For NiPt3Si4 (Pm), the goal is a lattice parameter a of 5.4598 Å, with a tolerance of 0.0070 Å. The setting to vary is the share of Si replaced by As, and each run is a PBEsol calculation in VASP. The available runs cover 0, 6.25, 12.5 and 25 % and nothing in between.

We start at 12.5 % and obtain 5.4839 Å. That is too high, and a single run does not show which way to go, so a second run follows at 25 %. It gives 5.5740 Å. Drawing a straight line through the last two points puts the target near 9.2 %. The closest setting we can use is 6.25 %, and it yields 5.4646 Å. The value meets the target of 5.4598 Å within the tolerance. The search is complete after three runs.